Search among crystals that contain indium for a target volume per atom

The question was which of 11 crystals that contain indium has a volume per atom of 14.7 Å³, within 0.6 Å³. We calculated the volume per atom for one candidate at a time with r2SCAN+D3(BJ)-ATM in the unnamed plane-wave code. Each candidate's mean atomic mass was available before the search:

```
candidate	mean atomic mass (u)
AlIn3P4 (P-43m)	61.92
In3AsP2 (Imm2)	80.22
Ga3InN4 (Pm)	47.50
Sc4InN5 (I4/mmm)	36.47
In7As6P (R3)	91.73
ScAlIn2N4 (Pmm2)	44.70
In6As5P (P3m1)	91.21
In4SbN3 (P-43m)	77.88
Sr2NbInO6 (Fm-3m)	47.90
GaInP2 (P-4m2)	61.62
Y2InCu3O6 (C2/m)	48.27
```

Among crystals that contain indium, a higher mean atomic mass had mostly gone with a larger volume per atom in earlier results, and we chose candidates accordingly. The first candidate was GaInP2, and its volume per atom came out as 22.7 Å³. Too high. The next candidate, ScAlIn2N4, had a lower mean atomic mass of 44.70 u and came out at 11.2 Å³. A straight line through the last two results put the target at a mean atomic mass of about 49.85 u. The nearest remaining candidate was Y2InCu3O6 (48.27 u), which gave 14.7 Å³. This was the crystal we were looking for, so the search ended after three runs.